For FeS2 (Pnnm), we searched for the strain along [001] under uniaxial stress yielding a density of 5.078 g/cm³ within 0.006 g/cm³, with each run calculated at the LDA level in SIESTA. Runs can be carried out only at -1.5, 0, +1.5 and +3 %, with no intermediate settings.

At 0 %, the initial run returns 5.159 g/cm³.

So far the value is too high. It is known that stretching a crystal usually lowers its density, and the search therefore continues with +3 %, for which we obtain 5.077 g/cm³.

The result lies close enough to 5.078 g/cm³ to fall within the tolerance, and no further runs are needed.

Interpolation between the runs places the setting for exactly 5.078 g/cm³ at roughly +2.96 %.